Setting the mean nearest-neighbour distance of RbKHgO2 (I4mm) through control of strain along [001] under uniaxial stress

This section determines the strain along [001] under uniaxial stress at which the mean nearest-neighbour distance of RbKHgO2 (I4mm) reaches 2.36 Å, within 0.01 Å. The answer is obtained from PBE calculations in CP2K. The available runs are restricted to the settings -2.4, -1.2, 0, +1.2 and +2.4 %.

A first calculation at 0 % gives 2.31 Å. It is known that stretching a crystal usually moves its atoms apart. With the present value too low, the appropriate next setting is +1.2 %, and it gives 2.33 Å. From the last two runs, a linear estimate puts the target at approximately +3.0 %. The next run is therefore at +2.4 %, the nearest setting available, and gives 2.36 Å. This meets the target within the tolerance, and the search is concluded.